Finding the pressure that gives HfTaNb2N4 (P2/m) a target volume per atom

We ask at which pressure the volume per atom of HfTaNb2N4 (P2/m) reaches 10.25 Å³, within 0.01 Å³. We answer this with LDA calculations in VASP 6.6.1. Calculations are available only at 0, 2.5, 5 and 10 GPa.

We start at 0 GPa. This gives 10.54 Å³.

The result to date is too high. The next step follows from the fact that pressure lowers the volume per atom. Setting 2.5 GPa gives 10.46 Å³.

The last two runs define a straight line. This line meets the target at about 9.1 GPa. We use 10 GPa, the nearest available setting, and obtain 10.25 Å³.

The target is met at 10 GPa, with 10.25 Å³. The search used three runs in total.